Screening crystals of space group C2/c for a given band gap

We have 12 crystals of space group C2/c and want one with a band gap of 4.7 eV, give or take 0.2 eV. The band gap is calculated with HSE06@PBE, using GPAW, for one crystal at a time. The crystal structures were relaxed beforehand with a different method, PBEsol. We do know one thing in advance: the mean atomic mass of each candidate, listed below.

```
candidate  mean atomic mass (u)
Cd2P3I                    74.11
Mg3Al2N4                  20.32
SiO2                      20.03
Na3ICl2                   44.46
Ba2TeO5                   60.28
CsLuC2O6                  42.79
Pb3Te2Se                 159.30
Au2GeO2                   99.71
ZnGeO3                    37.20
SrTe2C2N2                 56.41
NbAlO4                    30.65
CsSbO2                    71.67
```

Earlier results for crystals of space group C2/c show that those with a higher mean atomic mass mostly have a smaller band gap. We use this to guide the choice. For Cd2P3I, our first candidate, the calculation gives 1.8 eV. That is too low, so we turn to a crystal with a lower mean atomic mass: SiO2, with 20.03 u. It gives 7.5 eV. A straight line through the last two results puts the target at a mean atomic mass of about 46.60 u. Of the candidates left, Na3ICl2 comes nearest, with 44.46 u, and it gives 4.9 eV. This result agrees with 4.7 eV within the tolerance, and the search ends with this crystal after three runs.